**Crystals of space group Pm-3m: finding a match for a target maximum zone-centre phonon frequency without LO shift**

Here we have 11 crystals of space group Pm-3m, and we want the one whose maximum zone-centre phonon frequency without LO shift is 453.23 cm⁻¹, within 10.00 cm⁻¹. We'll compute maximum zone-centre phonon frequency without LO shift candidate by candidate with PET-OMAD-S in UPET. From earlier calculations we already know the bulk modulus for every candidate. The table lists them.

| candidate | bulk modulus (GPa) |
|---|---|
| Mg3ZnO4 | 172.73 |
| HfNb3CN3 | 279.09 |
| Ca3BiN | 58.71 |
| Y3TlC | 78.11 |
| Y3InC | 78.74 |
| Sc3AlPb | 50.73 |
| Ti3AlB | 129.90 |
| Sc3HfN4 | 205.62 |
| Sc3TiN4 | 234.10 |
| Sc3ZrN4 | 206.69 |
| Y3SnC | 84.98 |

In crystals of space group Pm-3m, the trend from earlier results is that the maximum zone-centre phonon frequency without LO shift is mostly higher where the bulk modulus is higher. We'll let that guide the choice.

The first candidate is Sc3HfN4, which gives 544.15 cm⁻¹.

The value being too high, the search turns to Ti3AlB, which has a lower bulk modulus (129.90 GPa). Its calculated value is 700.05 cm⁻¹.

So Ti3AlB took us further from the target, even though bulk modulus said otherwise. Bulk modulus is only a rough guide, and the search continues. Since the result is above the target, we pick Sc3AlPb with its lower bulk modulus of 50.73 GPa. That gives 447.93 cm⁻¹.

So the search stops here: this crystal is the one, found after three runs.